## Which pressure puts the lattice parameter a of NaMnPO4 (Pnma) where we want it

The question is at which pressure the lattice parameter a of NaMnPO4 (Pnma) reaches 10.0001 Å, within 0.0200 Å. I answered it with PBEsol calculations in the unnamed plane-wave code. The choice is limited to 0, 3, 6, 9 and 12 GPa, so any answer has to be one of those.

The first run, at 0 GPa, gives 10.4468 Å. At this point the result is too high. The physics helps here: pressure usually shortens the lattice parameters. So 3 GPa is the sensible next step, and it returns 10.3392 Å.

Fitting a straight line to the last two runs suggests 12.5 GPa. The closest setting on offer is 12 GPa, and the result is 10.0129 Å. The result is within the tolerance around the target, which ends the search after three runs.